### Finding the share of Zr replaced by Hf that gives ZrPb2 (P2_1/m) a chosen lattice parameter a

Sought: the share of Zr replaced by Hf at which ZrPb2 (P2_1/m) has a lattice parameter a of 4.2630 Å, within 0.0001 Å. Calculations with PBEsol in GPAW. Of all settings, only 0, 25, 50, 75 and 100 % can be used for runs.

First run at 100 % gives 4.2523 Å.

The first run used the extreme setting, and its value was too low, so only settings on one side remain. Next is 75 %, giving 4.2550 Å.

A straight line through the last two runs reaches the target at about 1 %. The nearest available setting, 0 %, gives 4.2632 Å.

The runs at 0 % and 75 % bracket the target. Next, 50 % between them, giving 4.2595 Å.

Since the target falls between the runs at 0 % and 50 %, 25 % is next. It gives 4.2630 Å.

That matches 4.2630 Å within tolerance, and the search stops here, after five runs.